Calculations with PBE, performed with VASP, are used to establish at which biaxial strain in the (001) plane the mean nearest-neighbour distance of Sr3Ti2SnO9 (P4/mmm) comes to 2.1618 Å within 0.0020 Å. The settings open to calculation are restricted to 0, +1.5, +3 and +4.5 %.

The starting point is 0 %, for which 2.1401 Å is found.

The value obtained so far is too low. Since stretching a crystal usually moves its atoms apart, the next run is made at +1.5 %, which gives 2.1507 Å.

If the last two runs are joined by a straight line, the target is reached at about +3.1 %. The nearest setting that can be used is +3 %, where the value is 2.1618 Å.

With this result the target of 2.1618 Å is reached within the tolerance, and the search is ended.